**Searching crystals of four elements for a chosen density**

Among 11 crystals of four elements, one was sought with a density of 6.13 g/cm³, within 0.20 g/cm³. The MACE-MPA-0 calculations, run in MACE, took one candidate at a time. Each candidate's mean atomic mass was already available and is listed below.

| candidate | structure | mean atomic mass (u) |
|---|---|---|
| TiPt2IrSi4 | Pm | 93 |
| ZrFeBC | P4mm | 42 |
| SrHfRu2Si2 | P4mm | 87 |
| SrHf2PbO6 | Amm2 | 75 |
| TaInSeS | Pmm2 | 102 |
| HfTa3W2N6 | Pmm2 | 98 |
| Ba3Zr2TiO9 | P-3m1 | 52 |
| NbMoSiC | Pmm2 | 57 |
| Ba2MgTeO6 | Fm-3m | 52 |
| Mn3Co3AsP2 | P-62m | 53 |
| Co2NiRuSi8 | P4/mmm | 42 |

The choice of candidates drew on a pattern seen earlier in crystals of four elements: where the mean atomic mass was higher, the density was mostly higher as well.

First came Co2NiRuSi8, and its density turned out to be 5.12 g/cm³.

With the result too low, the next pick was Ba3Zr2TiO9, whose mean atomic mass was higher at 52 u. It gave 5.96 g/cm³.

This crystal met the target, and the search ended there.